# Finding a crystal with a wanted volume per atom among crystals that contain copper

The question here is which of 12 crystals that contain copper has a volume per atom of 9.40 Å³, within 0.70 Å³. We calculate the volume per atom one candidate at a time, with PBE in GPAW.

To guide the choice, here is the known mean atomic mass of each candidate.

```
candidate       structure  mean atomic mass (u)
FeCuC2O6              R-3                 23.94
LiCuHgI4             P222                111.24
TaCuAg2Te2S2         Cmm2                 97.44
CdCu2SnO4            C2/m                 52.78
Al4CuRu              R-3m                 45.42
Al4CuPt            P4/mmm                 61.09
Co2NiCu              Pmm2                 60.03
Be2Cu         cubic Laves                 27.19
CuPt              WC type                129.31
InCuC2O6              R-3                 29.84
CuAg2TeS3Cl            Cm                 67.31
LiHf4CuS8           F-43m                 74.35
```

Earlier results for crystals that contain copper show that those with a higher mean atomic mass mostly have a larger volume per atom. This guides which candidate to try next.

1. Our first calculation is for Al4CuPt, with a result of 17.19 Å³.
2. The result is above the target. Next is InCuC2O6, whose mean atomic mass is lower at 29.84 u, and it comes out at 10.93 Å³.
3. We need to come down, so we try FeCuC2O6, whose mean atomic mass of 23.94 u is lower. The calculation gives 9.84 Å³.

This crystal meets the target within the tolerance. The search took three runs in total.